The question here is at which biaxial strain in the (0001) plane the volume per atom of TiSn2Se3S3 (P3m1) reaches 23.047 Å³, within 0.040 Å³. We'll answer it with PET-OMat-S+D3(BJ) calculations in UPET. Keep in mind that the choices are 0, +0.8, +1.6 and +2.4 %. We can't do a run at any other setting.

Starting at 0 %, we get 22.732 Å³. We know that stretching a crystal usually gives it more volume. With the current value too low, the sensible next step is +0.8 %, and that gives 22.968 Å³. We're getting closer, but we need to go further. At +1.6 % we get 23.192 Å³. Neither +0.8 % nor +1.6 % gets within the tolerance of the target, even though 23.047 Å³ falls between their results and there is no setting in between. Of the two, +0.8 % comes closest, at 22.968 Å³. Drawing a line between them, we'd expect to reach the target near +1.08 %.